For InBiSe3 (single layer), we search for the strain along the line at right angles to a shortest lattice vector under uniaxial stress that brings the band gap to 0.75 eV, within 0.01 eV. Each run uses PBEsol in FLEUR. A relaxation with PBE precedes these calculations and supplies the structures. The available runs use 0, +1.2, +2.4 and +3.6 %, and nothing lies in between.

The first run, at 0 %, gives 0.63 eV.

The search starts at the end of the available range, but the value there is too low. As a result, every remaining candidate lies on one side, and +2.4 % comes next. It yields 0.75 eV. This meets the target of 0.75 eV within the tolerance, after two runs in total.